Using PBEsol in VASP, the biaxial strain in the (110) plane is varied until the maximum zone-centre phonon frequency without LO shift of GeC (zinc blende) lies within 2.0 cm⁻¹ of 687.1 cm⁻¹. The available settings were limited to -2.25, -1.5, -0.75 and 0 %.

The search begins at 0 %, with a result of 660.3 cm⁻¹. A value below the target came from the very first run, which used an extreme setting. Only the settings on the opposite side are left, and -0.75 % is tried next, giving 674.1 cm⁻¹. Drawing a straight line through the last two results puts the target at about -1.46 %. Of the available settings, -1.5 % is nearest, and it gives 687.4 cm⁻¹. This is within the tolerance, and the search ends after three runs.

The table that follows gives every run in the sequence in which it was carried out.

```
strain (%)  max. phonon at Γ, no LO shift (cm⁻¹)
0                                          660.3
-0.75                                      674.1
-1.5                                       687.4
```